This page tracks a search among 16 crystals that contain gallium. The goal is a volume per atom of 21.58 Å³, give or take 0.60 Å³. Candidates are calculated one by one with PBE in VASP 6.6.1. The table below gives the known mean atomic mass of each candidate.

| candidate | structure | mean atomic mass (u) |
|---|---|---|
| AlGa2InSbAs3 | R3m | 78 |
| Al5Ga3Sb8 | Cm | 82 |
| GaInSbN | R3m | 80 |
| GaGeSbS4 | I-4m2 | 56 |
| Nb3Ga3N8 | Pm | 43 |
| AlGaHg2O4 | P-3m1 | 70 |
| YGa3N4 | R-3m | 44 |
| ScGaN2 | C2 | 36 |
| Al3Ga3Sb5N | Pmm2 | 76 |
| GaInCuO4 | Imma | 45 |
| GaAg2Sn | P-6m2 | 101 |
| Ga3AlN4 | Pm-3m | 37 |
| AlGaCdS4 | I-4 | 48 |
| GaIn3As2P2 | Cm | 78 |
| Ga2AsP | Pmn2_1 | 61 |
| Ho3Ga2Fe4Si2 | Immm | 83 |

The choice is guided by earlier results for crystals that contain gallium. They show that a higher mean atomic mass mostly comes with a larger volume per atom. The search begins with Al5Ga3Sb8, which gives 30.16 Å³. The result is above the target. The next candidate should have a lower mean atomic mass. We take GaGeSbS4, whose mean atomic mass is 56 u, and get 21.34 Å³. This crystal matches the target within the tolerance. The search is done.